Goal: find the biaxial strain in the (0001) plane at which AlAgS2 (P3m1) has a minimum direct gap of 3.028 eV (±0.006 eV). All runs used HSE06 in the unnamed code. All structures had been relaxed with r2SCAN before these runs. Runs are only available at -3, -1.5, 0, +1.5 and +3 %.

The first run, at 0 %, gives 2.943 eV. Too low, but one run can't show which way to move. A second run at +3 %: 3.029 eV.

That meets the target of 3.028 eV within the tolerance, so no further runs are needed. An interpolation between the runs puts exactly 3.028 eV at about +2.97 %.